Which of 15 crystals of two elements has a mean nearest-neighbour distance of 2.9721 Å, within 0.0400 Å? The mean nearest-neighbour distance is calculated with PET-OMat-S in UPET, one candidate at a time.

Known mean atomic masses of the candidates:

\begin{tabular}{lrr}
\hline
candidate & structure & mean atomic mass (u) \\
\hline
FeAu7 & Im-3m & 179 \\
Si3Ge & Fmm2 & 39 \\
OsO3 & ReO3 type & 60 \\
Al7Cu & R-3m & 32 \\
Al5Ir & R-3c & 55 \\
MoP & rock salt & 63 \\
YHg & R-3m & 145 \\
MnSe & rock salt & 67 \\
LaRh2 & cubic Laves & 115 \\
SiC & Pnnm & 20 \\
ZrS & rock salt & 62 \\
Ge3Sn2 & R-3m & 91 \\
Ni3Ru & Pmmn & 69 \\
TiMo & Cmmm & 72 \\
Co3Ir & Pmm2 & 92 \\
\hline
\end{tabular}

Earlier results show a pattern for crystals of two elements. Those with a higher mean atomic mass mostly also have a larger mean nearest-neighbour distance, which guides the next pick. First: Co3Ir, with a mean nearest-neighbour distance of 2.5180 Å. Too low. Next comes YHg, with a higher mean atomic mass of 145 u, giving 3.1695 Å. The last two results, on a straight line, call for a mean atomic mass near 129 u. LaRh2 comes closest with 115 u and gives 2.8782 Å. No match found. The expected mean atomic mass runs from 115 u to 145 u, based on the results so far and the search rule. No untried candidate lies in this interval. The nearest result was that of LaRh2, at 2.8782 Å.